The task is to find the biaxial strain in the (0001) plane that brings the strain normal to the plane of InAlN2 (P3m1) to -0.5 % within 0.1 %. I use AM05 in SIESTA for each run. Runs are only possible at -1.6, -0.8, +0.8 and +1.6 %.

I start at -1.6 %, which gives 0.9 %. The result is too high. I know that a crystal that is stretched in a plane usually gets thinner across it, so the next setting is +0.8 %. It gives -0.5 %. That is close enough to the target of -0.5 %, and I stop.